## Picking one of the crystals that contain molybdenum by its volume per atom

We search 13 crystals that contain molybdenum for a volume per atom of 10.88 Å³. The tolerance is 0.20 Å³. Candidates are calculated one at a time with SevenNet-0 in SevenNet.

Each candidate's mean atomic mass is known in advance, as follows:

```
candidate           mean atomic mass (u)
W5MoSi3C3 (P31m)                    94.6
MoAs (NiAs type)                    85.4
TaV2MoO8 (Cm)                       42.2
IrWMoO9 (P4mm)                      51.3
WMoSi4 (C2/m)                       65.4
TaMo7 (P4/mmm)                     106.6
ZrNbMo2N4 (P4/mmm)                  54.0
CoMo2 (I4/mcm)                      83.6
TaNbMoP3 (R3)                       77.1
CoCu2Mo (Amm2)                      70.5
Al2Mo5 (R-3m)                       76.2
VMo2N3 (P6_3/mmc)                   47.5
TaMoCN (R-3m)                       75.7
```

We know something from earlier results. In crystals that contain molybdenum, the volume per atom is mostly larger when the mean atomic mass is higher. The search uses this.

The first candidate is VMo2N3. Its volume per atom comes out as 9.75 Å³.

Below the target, so we move to a higher mean atomic mass. ZrNbMo2N4 (54.0 u) yields 10.91 Å³.

This is the crystal we were looking for. Its result matches the target, 10.88 Å³.